Which of 8 crystals of space group Pm-3m has a volume per atom of 17.00 Å³, within 0.90 Å³? The volume per atom is calculated for one candidate at a time with LDA in VASP 6.6.1.

For all candidates the mean atomic mass is known in advance.

```json
[
  {"candidate": "La3AlP", "mean atomic mass (u)": 95},
  {"candidate": "Li3HS", "mean atomic mass (u)": 11},
  {"candidate": "Ti", "mean atomic mass (u)": 48},
  {"candidate": "Ge", "mean atomic mass (u)": 73},
  {"candidate": "La3AlAs", "mean atomic mass (u)": 104},
  {"candidate": "Ba3AsN", "mean atomic mass (u)": 100},
  {"candidate": "La3AlBi", "mean atomic mass (u)": 131},
  {"candidate": "La3AlSb", "mean atomic mass (u)": 113}
]
```

In crystals of space group Pm-3m, mean atomic mass and volume per atom mostly rise together, according to earlier results. So a higher mean atomic mass points to a larger volume per atom. This guides the choice.

The search starts with Ba3AsN, whose volume per atom is 30.40 Å³.

That is too high. The next candidate has a lower mean atomic mass. It is Ti, at 48 u, and it gives 16.58 Å³.

This crystal is the one sought. No further candidates need checking.